**Setting the lattice parameter c of Hf3N2O3 (Cmcm) by variation of pressure**

The question is at which pressure the lattice parameter c of Hf3N2O3 (Cmcm) reaches 10.4705 Å, within 0.0080 Å. Calculations with PET-OMat-S in UPET are used to answer it. The accessible settings are limited to 0, 2, 4, 6 and 8 GPa, and the answer is therefore confined to these values.

At 0 GPa, the result was 10.5725 Å. Given that pressure usually shortens the lattice parameters, a value that is too high indicates on which side the next setting should lie. Accordingly, 2 GPa was chosen and gave 10.5309 Å. A linear estimate from the last two results places the target near 4.9 GPa. The run at 4 GPa, the closest setting available, gave 10.4912 Å. Since the last step did not go far enough, 6 GPa was tried next. The result was 10.4528 Å. No available setting gives a result within the tolerance. The two settings on either side of the target of 10.4705 Å are 4 GPa and 6 GPa, and the closer of them is 6 GPa, which gave 10.4528 Å. Linear interpolation between their results indicates a setting of about 5.1 GPa.